**Finding the thickness of a film with (100) faces that gives NiGe (Pnma) a target surface energy**

This search aims to find the thickness of a film with (100) faces at which NiGe (Pnma) attains a surface energy of 1.690 J/m², to within 0.008 J/m², using PBE calculations in SIESTA. Because the runs could be performed only at 5.3, 8, 10.7 and 13.3 Å, the search for the wanted value is restricted to these settings.

The first run, at 10.7 Å, gives 1.841 J/m². The value is too high. Because one run cannot indicate the direction, a second one at 8 Å is needed, and it gives 1.834 J/m². Since the last change was in the right direction but too small, we go further to 5.3 Å and obtain 1.690 J/m². That is close enough to the target of 1.690 J/m², and the search is complete after three runs.